The question here is at which strain along [0001] under uniaxial stress the volume per atom of YScO3 (R3c) reaches 12.681 Å³, within 0.010 Å³. It is answered with PET-MAD-S 1.6 calculations in UPET 0.3.1. For this question the available runs cover -2.25, -1.5, -0.75 and 0 % only.

The opening run is made at 0 % and comes out at 12.831 Å³. So far the result is too high. It is known that stretching a crystal usually gives it more volume, so -1.5 % is the natural next step, and it gives 12.715 Å³.

A linear estimate from the last two results puts the target near -1.94 %, so the next run is at -2.25 %, the closest setting available, and gives 12.656 Å³. No available setting reaches the target of 12.681 Å³ within the tolerance. It falls between the results of the neighbours -2.25 % and -1.5 %, of which -2.25 %, with 12.656 Å³, is the closer. Joining the two results with a straight line puts the target at approximately -1.93 %.